The question here is which biaxial strain in the (0001) plane gives MoTeSe (P-6m2) a density of 7.57 g/cm³, within 0.02 g/cm³. I calculated it with rev-vdW-DF2 in VASP. Runs are possible at -2, -1, 0, +1 and +2 % and at no other settings.

I started at 0 %, which gives 7.35 g/cm³. The result so far is too low. Since stretching a crystal usually lowers its density, I moved to -1 %, which gives 7.46 g/cm³. By a straight line through the two latest results the target lies at about -2.0 %. At -2 %, the closest available, I get 7.57 g/cm³. This meets the target of 7.57 g/cm³ within the tolerance, and I stopped after three runs.